Searching crystals that contain zinc for a chosen volume per atom

Among 9 crystals that contain zinc, which one has a volume per atom of 11.226 Å³ (within 0.500 Å³)? We compute candidates singly with revPBE+D3(BJ) in CP2K. We start from the known mean atomic mass of all candidates:

```
candidate,structure,mean atomic mass (u)
ZnS,zinc blende,48.7
ZnIn2O4,spinel,51.3
ZnF2,fluorite,34.5
Zn5CdSeS5,P3m1,56.5
ZnGeP2,I-42d,50.0
ZnF2,rutile,34.5
Zn5TeSe4,I-4m2,77.0
ZnTe,wurtzite,96.5
ZnAg,P4/mmm,86.6
```

Earlier results for crystals that contain zinc show that those with a higher mean atomic mass mostly have a larger volume per atom. We use this to guide the choice.

A first calculation for ZnIn2O4 yields 13.114 Å³. The value lies above the target, so the next candidate has a lower mean atomic mass: ZnS at 48.7 u, giving 19.116 Å³. Contrary to the rule, ZnS lands further from the target, so other factors besides the mean atomic mass matter. We continue. Since the value is too high, we choose ZnF2 (fluorite), with a lower mean atomic mass of 34.5 u, and obtain 10.888 Å³. That matches the target 11.226 Å³ within the tolerance, and the search stops at this crystal after three runs.